The task is to find, among 9 crystals that contain lithium, one whose effective electron mass is 0.504 mₑ to within 0.020 mₑ. Each candidate is calculated in turn with PBE+D3 in CP2K 2026.2. The crystal structures used here had been relaxed beforehand with PBE. For each candidate, the band gap is available from earlier calculations, as listed here.

\begin{tabular}{lrr}
\hline
candidate & structure & band gap (eV) \\
\hline
Li2MgSi2O6 & R-3 & 3.557 \\
LiInO2 & R-3m & 2.191 \\
LiGaAsI & R3m & 0.669 \\
RbLi3O2 & P-3m1 & 1.878 \\
Li2ZnCdP2 & R3m & 0.842 \\
Li16Sb2N8O & R-3 & 2.615 \\
Na2LiGa3Se3S3 & P31c & 0.951 \\
Li4SiGeS6 & Cm & 2.305 \\
LiZnP2HO7 & P-1 & 4.508 \\
\hline
\end{tabular}

Among crystals that contain lithium, a larger band gap mostly goes with a larger effective electron mass, according to earlier results. This helps us choose the next candidate. Starting with Na2LiGa3Se3S3, we find an effective electron mass of 0.425 mₑ. Since the value is too low, we look for a larger band gap. RbLi3O2, at 1.878 eV, gives 0.516 mₑ. Since this crystal meets the target, the search is finished after two runs.